# Search among crystals that contain cobalt for a target longitudinal speed of sound

The aim is to find, among 12 crystals that contain cobalt, one with a longitudinal speed of sound of 6.6 km/s, within 0.1 km/s. Candidates are calculated one after the other with MACE-MPA-0 in MACE 0.3.16. The candidates and their known mean atomic masses:

\begin{tabular}{lrr}
\hline
candidate & structure & mean atomic mass (u) \\
\hline
TiCo3Ru3Mo & P-4m2 & 78 \\
Co8PdRu & P2/m & 68 \\
CoCu & P4/nmm & 61 \\
Ta4CoRuMo2 & R-3m & 134 \\
FeCo7 & Cmm2 & 59 \\
Nb2Co8CuMo & P-4m2 & 68 \\
CoCuPt & P3m1 & 106 \\
MnCo3Ge3Pb & R3 & 82 \\
AlGaFe2Co4 & P4/mmm & 56 \\
CoNi3PtGe & P3m1 & 84 \\
TiAlFeCo & F-43m & 47 \\
Co6Pd & C2/m & 66 \\
\hline
\end{tabular}

The search is guided by earlier results for crystals that contain cobalt, in which a higher mean atomic mass mostly came with a lower longitudinal speed of sound. Run 1: FeCo7, with a longitudinal speed of sound of 5.7 km/s. The result falls short of the target. Next comes TiAlFeCo, whose mean atomic mass is lower at 47 u. Result: 7.3 km/s. Linear estimate from the last two results: a mean atomic mass of about 52 u. The closest remaining candidate is AlGaFe2Co4, at 56 u. Result: 6.6 km/s. This crystal is the one sought, and the search stops after three runs.